Dependence of the in-plane stress of CsKH2F4 (I422) on biaxial strain in the (001) plane

At what biaxial strain in the (001) plane does the in-plane stress of CsKH2F4 (I422) reach -0.8 GPa within 0.1 GPa? Runs with PBEsol in Quantum ESPRESSO settle this. Calculations are available only at -1.5, -0.75, +0.75 and +1.5 %, so the answer must be chosen from these settings.

Starting at -0.75 % gives -0.3 GPa.

The value so far is too high. Since more stretching needs more tensile stress, the next run uses -1.5 %, which gives -0.7 GPa. The search thus ends at -1.5 %, with -0.7 GPa after two runs.